The biaxial strain in the (100) plane required for a target band gap in CdCu2SiTe4 (I-42m)

A series of optB88-vdW calculations with VASP was used to identify the biaxial strain in the (100) plane at which the band gap of CdCu2SiTe4 (I-42m) comes to 0.261 eV, within 0.005 eV. All structures used here were relaxed beforehand with HSE06. Calculations are available only at the following settings: -4.5, -3, -1.5 and 0 %.

An initial calculation at -1.5 % yields 0.343 eV. This lies above the target. A second run at 0 %, needed to determine the direction of change, yields 0.353 eV. The last step went in the wrong direction, so the next run was made on the other side, at -4.5 %. It gives 0.258 eV. This lies within the tolerance of the target value, and the search therefore stops here.